We search for the biaxial strain in the (0001) plane at which the in-plane stress of Mg2Zn3S5 (R3m) equals −4.31 GPa within 0.40 GPa, using PET-MAD-S 1.6+D3(BJ) in UPET. Runs can only be done at -3, -1.5, +1.5 and +3 %. Nothing in between is available.

At +1.5 %, the first calculation yields 1.86 GPa. We know that more stretching needs more tensile stress. With the value so far too high, the next setting to try is −3 %. It gives −4.41 GPa. The target of −4.31 GPa is met within the tolerance, and the search finishes after two runs.